This search looks for the share of Se replaced by S that brings the band gap of HfSe2 (single layer) to 2.00 eV within 0.04 eV, using VASP with HSE06. Before these calculations, the crystal structures had been relaxed with PBEsol. The settings available for a run are 0, 16.7, 66.7, 83.3 and 100 %, and nothing in between.

Our first setting is 0 %, which gives 1.17 eV. With the first run at the end of the range already too low, every remaining candidate lies on one side. The workflow picks 66.7 % and obtains 1.67 eV. We keep going the same way, now to 100 %, since the last step did not reach the target. The result is 2.00 eV. Since the value is within the tolerance, the workflow stops at this point.